We search 12 crystals that contain titanium for one with a transverse speed of sound of 3.445 km/s, within 0.070 km/s. One candidate at a time is calculated with PET-OMat-S in UPET 0.3.1.

Before choosing, we collect what is already known. Earlier calculations provide the volume per atom for each candidate:

```
candidate     structure  volume per atom (Å³)
TiAl2Cu             R3m                15.311
Ti2FeCo         Heusler                13.050
Ti2TaW5          I4/mmm                16.311
HfTi2N3           P-3m1                10.361
Hf2TiNiSi4           Pm                15.746
TiNbAl3NiRu4       Amm2                14.122
TiAgIr2          P4/mmm                15.198
Ti4AlCoN2         P-6m2                12.478
TiWO5              Pmm2                13.593
Ti6CrSiC4         P-6m2                12.088
TiNi2RuSi8         P2/m                14.553
TiTaCo2          P4/mmm                13.541
```

The choice is guided by earlier results for crystals that contain titanium. In these, the crystals with a larger volume per atom mostly have a lower transverse speed of sound. First, Ti6CrSiC4 is calculated. The result is a transverse speed of sound of 4.757 km/s. To lower the result, we choose a larger volume per atom. The candidate TiNi2RuSi8 (14.553 Å³) gives 3.406 km/s. The value is within the tolerance. This crystal is therefore the one sought, and the search ends after two runs.